The question considered here is which biaxial strain in the (100) plane gives Sc3Al2GaN6 (Amm2) a mean nearest-neighbour distance of 1.999 Å, to within 0.004 Å. It is answered with PBEsol calculations carried out in Quantum ESPRESSO. The set of settings at which calculations were possible is limited to -2.4, -1.2, 0, +1.2 and +2.4 %.

The starting point is 0 %, for which the calculation returns 1.974 Å. The value obtained so far is too low. Since stretching a crystal usually moves its atoms apart, the next run uses +1.2 %, which gives 1.996 Å. Since this agrees with the target of 1.999 Å to within the tolerance, the search concludes after two runs.